## Screening crystals of space group P-43m that contain selenium for band gap

We seek, among 12 crystals of space group P-43m that contain selenium, a crystal whose band gap is 1.92 eV to within 0.07 eV. Each candidate is calculated in turn using HSE06@PBE in GPAW 26.7.0. The crystal structures were relaxed beforehand with PBEsol. Known values of the mean atomic mass for the candidates are as follows.

| candidate | mean atomic mass (u) |
|---|---|
| Na3CaBiSe4 | 70.43 |
| Cd3HgSe4 | 106.71 |
| Zn4Te3Se | 90.41 |
| Na7LiSe4 | 40.31 |
| Na2Cd3Se4 | 77.68 |
| Mg4TeSe3 | 57.72 |
| Cd4Se3S | 89.83 |
| Mg3ZnSe4 | 56.77 |
| Zn4Se3S | 66.31 |
| Be4SeS3 | 26.40 |
| NbAg3Se4 | 91.55 |
| TaNbTl6Se8 | 133.24 |

For crystals of space group P-43m that contain selenium, earlier results indicate that the band gap is mostly smaller where the mean atomic mass is higher. The choice of candidates follows this trend. For Be4SeS3, the first candidate, the calculation gives 3.53 eV. This result is too high. A crystal with a higher mean atomic mass is tried next. That is Zn4Te3Se, with a mean atomic mass of 90.41 u. It gives 1.97 eV. Since this agrees with the target 1.92 eV, the crystal sought has been found.